# Finding a crystal with a chosen minimum direct gap among crystals of space group Cm

Using MS2 in GPAW, we calculate the minimum direct gap of 12 crystals of space group Cm one after the other until one of them comes within 0.1 eV of 1.4 eV. Before these calculations, the structures were relaxed with a different method, PBEsol. We start from the known mean atomic mass of each candidate, listed here.

| candidate | mean atomic mass (u) |
|---|---|
| Ge3SnTe4 | 105.88 |
| Cd10TeSe8S | 95.78 |
| Zn2SeS | 60.45 |
| Zn10TeSe8S | 72.26 |
| GaInAsP | 72.61 |
| Zn4Te3S | 84.55 |
| Y2SiGeO7 | 35.50 |
| Al5Ga3N8 | 28.51 |
| Ga2SiGeO7 | 32.01 |
| AlGa2N3 | 34.74 |
| AlGa2P3 | 43.23 |
| InAlN2 | 42.45 |

In crystals of space group Cm, as earlier results show, the minimum direct gap mostly decreases as the mean atomic mass becomes higher. This served as our guide in the search.

1. First we calculate Y2SiGeO7 and obtain 4.9 eV.
2. To bring the value down, we take Ge3SnTe4, which has a higher mean atomic mass (105.88 u). This gives 0.2 eV.
3. The next candidate is chosen with a straight line through the last two results, which meets the target at a mean atomic mass of about 87.91 u. This is closest to Zn4Te3S (84.55 u), which gives 0.9 eV.
4. A straight-line estimate through the latest two results gives a mean atomic mass of about 69.31 u. Of the candidates not yet calculated, Zn10TeSe8S lies nearest, at 72.26 u, and yields 1.3 eV.

This crystal is the one the search was after. Finding it took four runs in total.